### Which of the crystals that contain fluorine reaches the wanted minimum direct gap?

This page follows a search among 16 crystals that contain fluorine for a minimum direct gap of 7.57 eV, within 0.20 eV. Each candidate gets its own PBE+D4 calculation in CP2K. We start from the volume per atom of each candidate, which earlier calculations provide. These values appear in the table below.

| candidate | volume per atom (Å³) |
|---|---|
| CsSrF3 (cubic perovskite) | 22.567 |
| CsHgF3 (cubic perovskite) | 20.272 |
| CaF2 (Pmc2_1) | 14.694 |
| CsCaF3 (cubic perovskite) | 19.228 |
| Na4SrSe2F2 (P4/mmm) | 27.855 |
| K4LiAlF8 (C2/m) | 15.033 |
| CaF2 (P4/mmm) | 14.175 |
| RbF (rock salt) | 23.438 |
| BaCdCl2F2 (R-3m) | 24.994 |
| Na4SrTe2F2 (P4/mmm) | 31.133 |
| KF (rock salt) | 19.631 |
| K2NaBiF6 (P4/mmm) | 19.560 |
| Rb2NaBiF6 (P4/mmm) | 20.156 |
| CaF2 (Pnma) | 12.893 |
| BaLiF3 (cubic perovskite) | 13.019 |
| CaCdF4 (R-3m) | 13.844 |

For crystals that contain fluorine, earlier results link a larger volume per atom to a smaller minimum direct gap in most cases, and we pick candidates accordingly. Our first calculation, for Na4SrTe2F2, yields 0.73 eV. The result is too low. Next comes BaLiF3, whose volume per atom is smaller at 13.019 Å³, and it yields 6.64 eV. The value falls short, and CaF2 (Pnma) (volume per atom 12.893 Å³, which is smaller) comes next, giving 7.50 eV. That makes this crystal the one we want, and we stop here.